For Mg2Al3GaO8 (C2/m), the aim is a band gap of 5.77 eV, within 0.01 eV, and the biaxial strain in the (100) plane needed for it is sought through calculations with HSE06@PBE in GPAW 26.7.0. All structures had first been relaxed with PBE. Runs could be performed at -2.4, -1.6, -0.8 and 0 % and at no other settings.

Starting at 0 %, the value obtained is 5.54 eV. With the first run placed at the extreme end of the range and its result too low, the search could only move in one direction. -1.6 % was therefore tried next, giving 5.69 eV. A straight line through the last two runs reaches the target at about -2.45 %. The nearest available setting is -2.4 %, which gives 5.76 eV. That result is within the tolerance, and no further runs were needed.